The question was which of 11 crystals of the WC type that contain nitrogen has a lattice parameter c of 2.66 Å, to within 0.01 Å. I calculated the lattice parameter c for one candidate at a time with PET-MAD-S 1.6 in UPET.

For guidance, the table below gives the known mean atomic mass of each candidate.

| candidate | mean atomic mass (u) |
|---|---|
| CrN | 33.0 |
| GaN | 41.9 |
| AlN | 20.5 |
| TaN | 97.5 |
| WN | 98.9 |
| NbN | 53.5 |
| VN | 32.5 |
| MoN | 55.0 |
| InN | 64.4 |
| HfN | 96.2 |
| YN | 51.5 |

Past results for crystals of the WC type that contain nitrogen show the mean atomic mass and lattice parameter c rising together for the most part, with a higher mean atomic mass generally meaning a larger lattice parameter c. That shaped the order of the search.

For CrN, the first candidate, the lattice parameter c came out as 2.59 Å. That is too low, so the next candidate had a higher mean atomic mass: YN, at 51.5 u. It gave 3.04 Å. Being above the target, this pointed towards a lower mean atomic mass, so I took GaN next, with a mean atomic mass of 41.9 u, and got 2.66 Å. This crystal fits the target, so no further candidates needed checking.